The target is a mean nearest-neighbour distance of 2.3880 Å for NiPtIr2Si4 (Pm), to within 0.0008 Å. Runs with PET-OMat-S in UPET 0.3.1 at different values of the biaxial strain in the (001) plane are used to locate it. The calculations are restricted to the following settings: -3, -2, -1 and 0 %.

Starting at -3 %, we obtain 2.3819 Å. With the value too low, the choice of the next setting follows from the fact that stretching a crystal usually moves its atoms apart. Accordingly, -2 % is tried next, and it yields 2.3882 Å. This is within the tolerance of the target, so the search ends here. Between the runs, the interpolated setting for exactly 2.3880 Å is about -2.03 %.